One at a time, candidates from 13 crystals of space group R3 are calculated with SevenNet-l3i5 in SevenNet until one shows a minimum optical phonon frequency of 136.34 cm⁻¹, within 3.00 cm⁻¹. Below, each candidate is listed with its mean atomic mass, which is already known.

```json
[
  {"candidate": "YAlIn2O6", "mean atomic mass (u)": 44.15},
  {"candidate": "Li2TaNbSe6", "mean atomic mass (u)": 76.16},
  {"candidate": "YAl2GaO6", "mean atomic mass (u)": 30.86},
  {"candidate": "La2ScAlO6", "mean atomic mass (u)": 44.58},
  {"candidate": "MgCdSn2O6", "mean atomic mass (u)": 47.01},
  {"candidate": "Lu3GaO6", "mean atomic mass (u)": 69.06},
  {"candidate": "CrFeCo6Si8", "mean atomic mass (u)": 42.88},
  {"candidate": "ScFe2RuO6", "mean atomic mass (u)": 35.37},
  {"candidate": "YAlO3", "mean atomic mass (u)": 32.78},
  {"candidate": "Fe4Co3", "mean atomic mass (u)": 57.17},
  {"candidate": "LuAl3O6", "mean atomic mass (u)": 35.19},
  {"candidate": "Sc2RuBiO6", "mean atomic mass (u)": 49.60},
  {"candidate": "Cd2GeSnO6", "mean atomic mass (u)": 51.22}
]
```

Since earlier results for crystals of space group R3 mostly pair a higher mean atomic mass with a lower minimum optical phonon frequency, the candidates are chosen accordingly. The first candidate is Cd2GeSnO6, whose minimum optical phonon frequency comes out as 81.25 cm⁻¹. This is too low, so a crystal with a lower mean atomic mass comes next: YAlO3, with a mean atomic mass of 32.78 u. It gives 157.94 cm⁻¹. A straight line through the last two results suggests a mean atomic mass near 37.97 u. ScFe2RuO6, at 35.37 u, is the nearest remaining candidate and yields 134.91 cm⁻¹. This crystal is therefore the one sought, and the search ends.